Using the unnamed code with r2SCAN+SOC, we search for the pressure giving W4Si3Ge5 (Imm2) a lattice parameter a of 4.6029 Å, within 0.0050 Å. We can run at 0, 5, 10 and 15 GPa only.

The first run, at 0 GPa, gives 4.6427 Å. Next comes 10 GPa, chosen because pressure usually shortens the lattice parameters and the value so far is too high. This run gives 4.5715 Å. A straight line through the last two runs reaches the target at about 5.6 GPa. The nearest available setting is 5 GPa, which gives 4.6053 Å. This lies within the tolerance of the target, so the search ends after three runs.

Each of the runs just described is listed below, in the order in which it was made.

| pressure (GPa) | a (Å) |
|---|---|
| 0 | 4.6427 |
| 10 | 4.5715 |
| 5 | 4.6053 |